# Target elastic constant C11: candidates among crystals that contain hafnium

Among 12 crystals that contain hafnium, we look for an elastic constant C11 of 554 GPa within 20 GPa, calculating one candidate after another with PET-OMAD-S in UPET 0.3.1.

For each candidate, the formation energy is known from earlier calculations and is shown below.

```
candidate	structure	formation energy (eV/atom)
HfAlTlP2	P-4m2	-0.23
HfAu2	I4/mmm	-0.62
Hf2TiC3	I4/mmm	-0.94
ZrHfNb2N4	P-6m2	-1.63
HfTaC2	R-3m	-0.91
ZrHfTiN3	P-6m2	-1.87
ZrHfTiN3	I4mm	-1.93
HfTaN	P4/nmm	-0.91
ZrHf2C2N	I4mm	-1.36
Hf2Ge	I4/mcm	-0.72
Zr3HfN4	Pm-3m	-1.97
HfZnCu2S4	I-4	-0.81
```

Among crystals that contain hafnium, a higher formation energy has mostly gone with a lower elastic constant C11 in earlier results, and the search uses this as a guide. The first result, for HfTaC2, is 483 GPa. The value is short of the target, so we pick Hf2TiC3, whose formation energy is lower at -0.94 eV/atom. The calculation gives 448 GPa. Against the rule of thumb, Hf2TiC3 took the value further from the target. The formation energy alone does not decide the outcome, and we go on. To raise the value, the next candidate has a lower formation energy. This is ZrHf2C2N at -1.36 eV/atom, giving 445 GPa. The result for ZrHf2C2N moved away from the target, against the rule of thumb, so the formation energy is not all that counts. The search continues. Since the value is below the target, we turn to ZrHfNb2N4, with a lower formation energy of -1.63 eV/atom. It returns 457 GPa. The result falls short of the target. We move to a lower formation energy and take Zr3HfN4 (-1.97 eV/atom), which yields 548 GPa. This crystal falls within the tolerance and is therefore the match. The search took five runs.